## Screening of crystals that contain rhenium for a target formation energy

Among 12 crystals that contain rhenium, the aim was to find one with a formation energy of -0.307 eV/atom, within 0.020 eV/atom. Each candidate was calculated separately with PBE+D3(BJ) in VASP 6.6.1. From earlier calculations, the volume per atom of every candidate was already known. These values are listed below.

| candidate | volume per atom (Å³) |
|---|---|
| Nb3ReSe4S4 (P3m1) | 19.5 |
| ReW2S6 (Cm) | 17.1 |
| Re2W2Se5S3 (P3m1) | 18.6 |
| TaReW2Se8 (P-6m2) | 20.2 |
| Re3Se4Cl (P-1) | 21.8 |
| Re3Te2Se2Br (P-1) | 24.8 |
| ReMo3S8 (Imm2) | 17.2 |
| HfReSe2S2 (P-6m2) | 20.6 |
| TiReS4 (P-6m2) | 17.6 |
| TiReTeS3 (P3m1) | 19.7 |
| TaReMo2S8 (Imm2) | 17.5 |
| ReTeS (P6_3mc) | 19.8 |

Earlier results for crystals that contain rhenium showed that those with a larger volume per atom mostly had a higher formation energy, and this was used to guide the choice of candidates. The first calculation was for HfReSe2S2, and the result was -0.695 eV/atom. This was too low, so a crystal with a larger volume per atom was chosen next: Re3Te2Se2Br, whose volume per atom was 24.8 Å³. It gave -0.297 eV/atom. Re3Te2Se2Br met the target with -0.297 eV/atom, after two runs.